Which biaxial strain in the (100) plane gives BaSrTi2O6 (P4/mmm) the density we want?

At which biaxial strain in the (100) plane does the density of BaSrTi2O6 (P4/mmm) reach 5.504 g/cm³, within 0.008 g/cm³? We answer this with PET-OMat-S calculations in UPET 0.3.1. You can only run the calculation at the following settings: -0.75, 0, +0.75 and +1.5 %.

Our first run is at 0 %. The result is 5.454 g/cm³.

So far the value is too low. Since stretching a crystal usually lowers its density, the next run uses -0.75 %, which gives 5.506 g/cm³. This lies within the tolerance of the target, so no further runs are needed.